## Which biaxial strain in its plane brings the mean nearest-neighbour distance of Mo3TeS5 (single layer) to its target value

We have been determining, by calculation with PBEsol in GPAW, which biaxial strain in its plane gives Mo3TeS5 (single layer) a mean nearest-neighbour distance of 2.4288 Å to within 0.0006 Å. The set of settings we were able to run comprises 0, +0.5, +1 and +2 % and nothing else.

Our starting point was 0 %, where the calculation gave 2.4253 Å. Since stretching a crystal usually moves its atoms apart, and the value found so far was too low, the search shifted to +0.5 %, where the result was 2.4284 Å. Since this is within the tolerance, the search was complete.